At which pressure does the lattice parameter c of Fe7NiPt8 (Cmmm) come to 2.6834 Å, to within 0.0020 Å? This is answered here by PBEsol calculations using VASP. No settings other than 0, 4, 8 and 16 GPa are available for runs.

A first calculation is made at 16 GPa, with the result 2.6347 Å. A value that is too low has been obtained up to this point. Given that pressure usually shortens the lattice parameters, the next run is made at 4 GPa. The result is 2.6692 Å. The last two runs, joined by a straight line, put the target at roughly -0.9 GPa. The run is made at 0 GPa, the nearest available setting, and gives 2.6831 Å. The target of 2.6834 Å is thus reached within the tolerance, and the search ends here.